For Al2GaP3 (P3m1), the biaxial strain in the (0001) plane is varied until the band gap equals 1.120 eV within 0.010 eV. All runs use LDA in the unnamed plane-wave code. Calculations are possible at -2.4, -1.6, -0.8 and 0 % and at no other setting.

First, -1.6 % is tried, giving 1.228 eV. The value is too high, and the direction to go is not yet clear. A second run at -0.8 % gives 1.315 eV. A linear estimate from the last two runs puts the target near -2.59 %. The closest setting available is -2.4 %, which gives 1.126 eV. The target of 1.120 eV is met within the tolerance. The search is complete after three runs.